### Matching a desired effective electron mass within a set of crystals of four elements

Which of 9 crystals of four elements reaches an effective electron mass of 0.21 mₑ, within 0.02 mₑ? To answer this, I computed the effective electron mass of one candidate at a time with r2SCAN+D3(BJ) in the unnamed plane-wave code.

The following table gives the previously calculated band gap for each candidate.

| candidate | structure | band gap (eV) |
|---|---|---|
| LuYSe2F2 | R-3m | 2.150 |
| MgZnCdO3 | Cm | 1.088 |
| Ga3In3TeSe5 | Cm | 1.001 |
| Cd2AsPSe6 | R3 | 1.481 |
| KHf2BiO6 | C2/m | 3.383 |
| K2MgZnF6 | Fm-3m | 6.612 |
| GeSn2Se5S | Cm | 0.627 |
| Zn2SiGeSe6 | R3 | 0.587 |
| Na2Al3AgO6 | C2/c | 2.821 |

Within crystals of four elements, earlier calculations show that the effective electron mass mostly rises together with the band gap, such that a larger band gap means a larger effective electron mass. The search followed this trend. My first calculation was for K2MgZnF6, giving 0.53 mₑ. The value exceeds the target. I therefore chose a candidate with a smaller band gap, namely Na2Al3AgO6 (2.821 eV), and obtained 0.46 mₑ. This is too high, so I turned to a crystal with a smaller band gap: Cd2AsPSe6, whose band gap is 1.481 eV. It gave 0.22 mₑ. This matches the target of 0.21 mₑ within the tolerance, so the search ended here after three runs.